# The share of Ga replaced by C at which GaS (R-3m) reaches a given lattice parameter c

The task here is to find the share of Ga replaced by C at which the lattice parameter c of GaS (R-3m) comes to 23.02 Å, within 0.07 Å. We answer it by calculation with rev-vdW-DF2 in VASP. For this question the available settings are 0, 7.14, 12.5 and 25 %, and the answer must be drawn from among them.

The first run, at 12.5 %, gives 22.61 Å.

That lies below the target, but from one point we cannot yet tell the direction. A second run at 7.14 % gives 23.00 Å.

That is within the tolerance, and the search stops here.